There are 11 crystals that contain aluminium to choose from. We look for one with a minimum direct gap of 3.71 eV, within 0.08 eV. The minimum direct gap is calculated with PBE in ABINIT, one candidate at a time.

For all candidates, the mean atomic mass is known in advance. It is listed below.

```json
[
  {"candidate": "ScAlIn2N4", "structure": "Cm", "mean atomic mass (u)": 45},
  {"candidate": "Sc2AlInN4", "structure": "Cm", "mean atomic mass (u)": 36},
  {"candidate": "AlGaB2N4", "structure": "P3m1", "mean atomic mass (u)": 22},
  {"candidate": "AlP", "structure": "wurtzite", "mean atomic mass (u)": 29},
  {"candidate": "AlGa2N3", "structure": "P3m1", "mean atomic mass (u)": 35},
  {"candidate": "ScAl2GaO6", "structure": "P-3m1", "mean atomic mass (u)": 26},
  {"candidate": "AlGa2As3", "structure": "P3m1", "mean atomic mass (u)": 65},
  {"candidate": "AlGa2P3", "structure": "P3m1", "mean atomic mass (u)": 43},
  {"candidate": "Al5As2P3", "structure": "R3m", "mean atomic mass (u)": 38},
  {"candidate": "ScAlO3", "structure": "I4/mcm", "mean atomic mass (u)": 24},
  {"candidate": "LaAlO3", "structure": "P6_3/mmc", "mean atomic mass (u)": 43}
]
```

Among crystals that contain aluminium, a higher mean atomic mass mostly goes with a smaller minimum direct gap. This is known from earlier results. It guides the choice of candidates. The first calculation is for ScAlIn2N4. It gives 1.31 eV. Too low. We move to a lower mean atomic mass and choose AlGaB2N4 (22 u). The result is 3.70 eV. This crystal meets the tolerance. The search ends after two runs.